## Dependence of the lattice parameter b of TaAs2 (C2/m) on share of As replaced by P

At which share of As replaced by P does TaAs2 (C2/m) reach a lattice parameter b of 3.4204 Å, within 0.0020 Å? This is determined by calculations with PET-MAD-S 1.6 in UPET 0.3.1. Runs exist for 0, 4.17, 8.33 and 12.5 % only. Other settings are not covered.

The search starts at 0 %, which gives 3.4427 Å. The search started at an end of the setting range. That run gave a value above the target, so the remaining candidates all lie on one side of it. 4.17 % is next and gives 3.4333 Å.

Fitting a straight line to the last two results puts the target near 9.9 %. The run at 8.33 %, the closest available setting, gives 3.4248 Å. The change was in the right direction but short of the target. At 12.5 %, the result is 3.4145 Å. Result: no setting within the tolerance. Neighbouring settings 8.33 % and 12.5 % give values on either side of 3.4204 Å. The nearer one is 8.33 %, at 3.4248 Å. Interpolating linearly, 3.4204 Å would be reached at about 10.1 %.